One candidate at a time, PBE calculations in the unnamed plane-wave code are used to find which of 10 crystals that contain nickel reaches a density of states near the Fermi level of 0.52 states/eV per atom, to within 0.03 states/eV per atom.

The table below lists the mean nearest-neighbour distance for each candidate, as obtained in earlier calculations.

```json
[
  {"candidate": "Ni4Pt", "structure": "R-3m", "mean nearest-neighbour distance (Å)": 2.50},
  {"candidate": "CoNiW2", "structure": "Pmmm", "mean nearest-neighbour distance (Å)": 2.65},
  {"candidate": "Ni3PtSi3Ge", "structure": "Pm", "mean nearest-neighbour distance (Å)": 2.34},
  {"candidate": "CoNiSi3Ge", "structure": "R3m", "mean nearest-neighbour distance (Å)": 2.34},
  {"candidate": "YNi2Ge2", "structure": "I4/mmm", "mean nearest-neighbour distance (Å)": 2.52},
  {"candidate": "MgNi", "structure": "CsCl type", "mean nearest-neighbour distance (Å)": 2.64},
  {"candidate": "Ni3Cu3Sn2", "structure": "Pm", "mean nearest-neighbour distance (Å)": 2.59},
  {"candidate": "Ni3Sn2S2", "structure": "R-3m", "mean nearest-neighbour distance (Å)": 2.35},
  {"candidate": "FeCo2Ni4", "structure": "R-3m", "mean nearest-neighbour distance (Å)": 2.48},
  {"candidate": "NiGe", "structure": "Pnma", "mean nearest-neighbour distance (Å)": 2.35}
]
```

Among crystals that contain nickel, earlier results indicate that a larger mean nearest-neighbour distance mostly goes with a higher density of states near the Fermi level. The choice of candidates was guided by this. The first candidate is YNi2Ge2. Its density of states near the Fermi level comes out as 0.68 states/eV per atom. Above target, hence a candidate with a smaller mean nearest-neighbour distance: FeCo2Ni4 (mean nearest-neighbour distance 2.48 Å) gives 1.12 states/eV per atom. The result for FeCo2Ni4 moved away from the target, against the rule of thumb. The mean nearest-neighbour distance is therefore not all that counts. The search is continued. To bring the value down, Ni3PtSi3Ge is calculated (mean nearest-neighbour distance 2.34 Å, smaller): 0.33 states/eV per atom. Too low. Next is Ni3Sn2S2, whose mean nearest-neighbour distance is larger (2.35 Å). Result: 0.52 states/eV per atom. Ni3Sn2S2 gives 0.52 states/eV per atom, which is accepted.